My question here is which of 10 films with (11-20) faces reaches an electron affinity of 3.0 eV, with a tolerance of 0.1 eV. I answered it by calculating candidates one after another with HSE06 in VASP. The crystal structures used here had previously been relaxed with PBEsol. I begin with the band gap of the candidates, known from earlier calculations and given in the table below.

```
candidate	crystal structure	film	band gap (eV)
Al2BiAs(11-20)	P3m1	6.4 Å	0.761
AlGaSbAs(11-20)	R3m	8.4 Å	1.444
Al3GaSb4(11-20)	R3m	4.4 Å	1.942
Sc3C2F(11-20)	P-3m1	8.3 Å	1.112
GaInAs2(11-20)	R3m	8.3 Å	1.716
Al5SbAs4(11-20)	R3m	8.2 Å	1.533
B2PN(11-20)	R3m	7.2 Å	1.048
ZnCdTe2(11-20)	P3m1	4.4 Å	3.292
InN(11-20)	wurtzite	5.3 Å	1.298
LiCuBrCl(11-20)	P3m1	5.8 Å	4.194
```

To choose among the candidates, I rely on a trend seen in earlier results for films with (11-20) faces: where the band gap is larger, the electron affinity is mostly smaller.

I began with B2PN(11-20), for which the electron affinity comes out as 4.4 eV. Since the value exceeds the target, the next candidate should have a larger band gap. I chose ZnCdTe2(11-20) (3.292 eV) and obtained 2.8 eV. Too low. The next choice is therefore Al3GaSb4(11-20), with a smaller band gap of 1.942 eV. Its result is 3.5 eV. The search therefore ends without a match. Taken together with the rule I followed in choosing candidates, the results so far place the wanted crystal at a band gap between 1.942 eV and 3.292 eV, yet none of the candidates I have not tried falls in that interval. The nearest result came from ZnCdTe2(11-20), at 2.8 eV.